This work finds, by r2SCAN calculations with the unnamed code, the thickness of a film with (311) faces for which the ionisation energy of Li2O (antifluorite) equals 4.324 eV to within 0.003 eV. Runs are available at 5.5, 9.7, 13.8 and 18 Å and at no intermediate values.

The first run, at 18 Å, gives 4.334 eV. Starting from the outermost setting produced a result that was too high. This leaves one side of the range, and 9.7 Å is tried next, giving 4.289 eV. The target lies between the results at 9.7 Å and 18 Å, so 13.8 Å is tried next. It gives 4.326 eV. Reaching 4.326 eV at 13.8 Å, the calculation meets the target.